A screen of crystals of space group I4_1/a for a chosen maximum zone-centre phonon frequency without LO shift

Among 10 crystals of space group I4_1/a, we look for one whose maximum zone-centre phonon frequency without LO shift comes to 236 cm⁻¹, with a tolerance of 20 cm⁻¹. We compute the maximum zone-centre phonon frequency without LO shift candidate by candidate, using PET-OMAD-S in UPET.

The following table gives the mean atomic mass for each candidate, which is known before the search.

```
candidate	mean atomic mass (u)
BiSbO4	66
SrWSe4	98
BiPO4	51
CaMoSe4	75
WAsSe4	96
BiAsO4	58
BiVO4	54
SrWO4	56
SrMoO4	41
SrWS4	67
```

Earlier results for crystals of space group I4_1/a show that those with a higher mean atomic mass mostly have a lower maximum zone-centre phonon frequency without LO shift. I use this to guide the choice.

We start with BiAsO4, whose maximum zone-centre phonon frequency without LO shift comes out at 759 cm⁻¹. Since the last value is too high, the next candidate is WAsSe4, with a higher mean atomic mass of 96 u. We obtain 227 cm⁻¹. The search stops here, after two runs, because this crystal meets the target closely enough.